## Screening crystals of four elements for a target minimum direct gap

Which of 11 crystals of four elements has a minimum direct gap of 1.6 eV, within 0.1 eV? We calculate the minimum direct gap for one candidate at a time with revTPSS in VASP.

The table below collects the mean nearest-neighbour distance of the candidates from earlier calculations.

\begin{tabular}{lrr}
\hline
candidate & structure & mean nearest-neighbour distance (Å) \\
\hline
BaSrIN & R3m & 2.92 \\
ScAlGa2N4 & P-42m & 1.95 \\
Al3Ga3WO12 & R3 & 1.90 \\
Sc2HfGeO7 & Cm & 1.90 \\
CdPb4Te4Se & R3m & 3.13 \\
Sr2TaAlO6 & Fm-3m & 2.09 \\
Sr3Zr2HfO9 & P4/mmm & 2.24 \\
LiAgB2S4 & I-4 & 2.08 \\
ScGaIn2N4 & Cm & 2.05 \\
Al4SbAsP2 & Pmm2 & 2.44 \\
LiAgB2Se4 & I-4 & 2.21 \\
\hline
\end{tabular}

Earlier results for crystals of four elements show that those with a larger mean nearest-neighbour distance mostly have a smaller minimum direct gap. This guides the choice of the next candidate.

For the first candidate, ScAlGa2N4, the calculation yields a minimum direct gap of 2.7 eV.

The result lies above the target. We move to a larger mean nearest-neighbour distance and take Sr3Zr2HfO9 (2.24 Å), which yields 3.8 eV.

For Sr3Zr2HfO9, the rule of thumb fails: the result moves away from the target. The mean nearest-neighbour distance is therefore only a rough guide, and we keep searching. To bring the result down toward the target, we choose a larger mean nearest-neighbour distance: BaSrIN with 2.92 Å, giving 1.6 eV.

This result meets the target: BaSrIN gives 1.6 eV, found after three runs.